Which of 9 crystals of space group R-3 that contain chlorine has a formation energy of -0.7725 eV/atom, within 0.0100 eV/atom? To answer this, I calculated the formation energy of one candidate after another with PBE in VASP 6.6.1. The following table lists the mean atomic mass of each candidate, which was known before the search.

```json
[
  {"candidate": "ScAlCl6", "mean atomic mass (u)": 35.6},
  {"candidate": "Ga7CCl12", "mean atomic mass (u)": 46.3},
  {"candidate": "CaPdCl6", "mean atomic mass (u)": 44.9},
  {"candidate": "ZnGeCl6", "mean atomic mass (u)": 43.8},
  {"candidate": "ZnPbCl6", "mean atomic mass (u)": 60.7},
  {"candidate": "Al7CCl12", "mean atomic mass (u)": 31.3},
  {"candidate": "ZnSiCl6", "mean atomic mass (u)": 38.3},
  {"candidate": "In7CCl12", "mean atomic mass (u)": 62.1},
  {"candidate": "ZnSnCl6", "mean atomic mass (u)": 49.6}
]
```

For crystals of space group R-3 that contain chlorine, earlier calculations show that the formation energy mostly rises with the mean atomic mass: a higher mean atomic mass usually comes with a higher formation energy. This guided my choice. For the first candidate, Ga7CCl12, the calculation gives -0.6435 eV/atom. The value is above the target. Moving to a lower mean atomic mass, I calculated ZnGeCl6, whose mean atomic mass is 43.8 u, and found -0.7723 eV/atom. The search therefore ends here, with this crystal as the one sought.